Using biaxial strain in the (0001) plane to steer Ge3Sn (P-6m2) toward a chosen strain normal to the plane

This search concerns Ge3Sn (P-6m2): which biaxial strain in the (0001) plane gives a strain normal to the plane of -0.68 %, within 0.20 %? Each run is a GFN1-xTB calculation in tblite. Only the settings -2, -1, +1 and +2 % are available, so the search is limited to these values.

Run one is at +2 %. It gives -1.34 %. Because a crystal that is stretched in a plane usually gets thinner across it and the current value is too low, the next setting to try is -1 %. This yields 0.86 %. A linear estimate based on the last two runs gives +1.1 %. Next is +1 %, the closest available setting, with a result of -0.65 %. That is within the tolerance, and the search ends after three runs.